I search for the pressure that gives Si7Ge8Sn (P-4m2) a mean nearest-neighbour distance of 2.417 Å (tolerance 0.003 Å), calculating with LAK in VASP. I can only run the calculations at 0, 2, 4 and 6 GPa.

At 6 GPa the first run gives 2.399 Å. The last result is too low, and pressure usually brings the atoms closer together. I therefore chose 2 GPa as the next setting. Result: 2.433 Å. The linear estimate from the last two runs is about 3.9 GPa. Nearest setting available: 4 GPa. Result: 2.415 Å. That is inside the tolerance, and I need no further runs.

The table below gives every run in the order it was made.

| pressure (GPa) | mean nearest-neighbour distance (Å) |
|---|---|
| 6 | 2.399 |
| 2 | 2.433 |
| 4 | 2.415 |